# The lattice parameter c of AlGaIn2O6 (R3) as a function of share of In replaced by Sc, and where it meets the target

The question is at which share of In replaced by Sc the lattice parameter c of AlGaIn2O6 (R3) reaches 13.6768 Å, to within 0.0080 Å. We answer it by calculation with MACE-MPA-0+D3(BJ) in MACE 0.3.16. It is worth stating the constraint explicitly: the only settings available for runs are 0, 25, 50, 75 and 100 %.

At 100 %, the starting point, the result is 13.5232 Å. The first run used a setting at one end of the available range, and its value came out too low. Only settings on one side remain, so the next run uses 50 %. It gives 13.5999 Å. We are closer, though not yet there. Continuing to 0 %, we find 13.6769 Å. That lies within the tolerance of the target, so the search ends here. Between the runs, by interpolation, precisely 13.6768 Å corresponds to about 0.1 %.